### Selecting one of the crystals that contain oxygen by its density

Which of 11 crystals that contain oxygen has a density of 5.6 g/cm³, within 0.1 g/cm³? The density is calculated for one candidate at a time, with r2SCAN in VASP. The table lists the candidates with their known mean atomic mass.

| candidate | structure | mean atomic mass (u) |
|---|---|---|
| ZrTi3O8 | I-42m | 30.23 |
| Ba2TaAlO6 | Fm-3m | 57.86 |
| CsScNb2O7 | P4/mmm | 43.24 |
| LaGdO3 | P3m1 | 68.83 |
| TaTlPb2O6 | Fm-3m | 89.57 |
| BaSnPbO4 | Cmc2_1 | 75.32 |
| BaPbSO6 | F-43m | 52.51 |
| NaBO2 | I-42d | 16.45 |
| Ba2Sr2ZrHf3O12 | P-1 | 63.43 |
| BaSrCu4O4 | I-4m2 | 54.31 |
| TaNb2SbO10 | Pm | 46.32 |

For crystals that contain oxygen, earlier results link a higher mean atomic mass with a higher density in most cases. The choice of the next candidate followed this rule.

Ba2Sr2ZrHf3O12 is calculated first. Its density comes out as 7.4 g/cm³. The result is too high. The next crystal, CsScNb2O7, has a lower mean atomic mass of 43.24 u. It yields 4.8 g/cm³. A linear estimate from the last two results gives a mean atomic mass of about 49.45 u. The closest remaining crystal is BaPbSO6, at 52.51 u. Its result is 5.7 g/cm³. This crystal is the one sought. The search needed three runs in total.